### Tuning the density of LiAgSn2 (P-3m1) by pressure

This search looks for the pressure at which LiAgSn2 (P-3m1) has a density of 6.306 g/cm³, within 0.020 g/cm³. Each run uses PBE in VASP. Runs are available only at 0, 0.5, 1 and 2 GPa.

The first run, at 2 GPa, gives 6.646 g/cm³. The last result was too high. The next setting was chosen on the side indicated by a known effect. That effect is that pressure raises the density. With 1 GPa, the value is 6.474 g/cm³. A straight line through the last two results meets the target near 0.02 GPa. The run at 0 GPa gives 6.257 g/cm³. Since the target is between the results at 0 GPa and 1 GPa, the next run is at 0.5 GPa. It gives 6.374 g/cm³. The result for 0 GPa lies on one side of 6.306 g/cm³, and the result for 0.5 GPa lies on the other. No setting lies between 0 GPa and 0.5 GPa. Neither result is close enough. The nearer result belongs to 0 GPa and is 6.257 g/cm³. A linear estimate for the target setting is about 0.21 GPa.